At which shear strain between [0001] and [11-20] does the minimum direct gap of Si3N4 (P31c) reach 7.17 eV, within 0.01 eV? We answer this with DD-r2SCANH calculations in VASP 6.6.1. The crystal structures were relaxed beforehand with a different method, HSE06. Only 0, +1.8, +3.6 and +5.4 % can be chosen as settings for a run.

We start at +1.8 % and obtain 7.22 eV. Since the result is too high and one run gives no direction, we add a run at +5.4 %. It gives 7.08 eV. A straight line through the last two runs reaches the target at about +3.1 %. The nearest setting available is +3.6 %, and it gives 7.17 eV. This matches the target of 7.17 eV within the tolerance, so the search stops after three runs.